Selecting from films that contain gallium by electron affinity

We seek, among 9 films that contain gallium, one with an electron affinity of 3.68 eV (tolerance 0.02 eV). Candidates are calculated one by one with PBEsol+D3(BJ) in GPAW 26.7.0. Before these calculations, the structures were relaxed with PBE. For reference, earlier calculations provide the band gap of every candidate:

\begin{tabular}{lrrr}
\hline
candidate & crystal structure & film & band gap (eV) \\
\hline
AlGa2As3(100) & Imm2 & 8.1 Å & 1.103 \\
GaInP2(100) & Pmn2\_1 & 4.0 Å & 1.974 \\
GaAlN2(11-20) & P3m1 & 7.9 Å & 2.066 \\
Al3Ga2As3P2(100) & Imm2 & 8.0 Å & 1.167 \\
Al4GaP5(100) & I-4 & 17.4 Å & 0.893 \\
GaAgSe2(110) & I-42d & 4.3 Å & 2.144 \\
Li2AlGaO4(010) & C2/m & 7.2 Å & 2.549 \\
Ga2O3(0001) & R-3c & 4.5 Å & 2.235 \\
Ga3As2N(100) & Imm2 & 7.6 Å & 1.170 \\
\hline
\end{tabular}

For films that contain gallium, earlier results show the electron affinity is mostly smaller where the band gap is larger. That points the way.

1. We begin with Li2AlGaO4(010), which gives 3.31 eV.
2. Too low, so GaInP2(100) is tried next, with its smaller band gap of 1.974 eV. Result: 3.76 eV.
3. The linear estimate for the band gap is about 2.076 eV. The nearest candidate left is GaAlN2(11-20) (2.066 eV), giving 3.69 eV.

The result agrees with the target of 3.68 eV within the tolerance, so this is the crystal sought.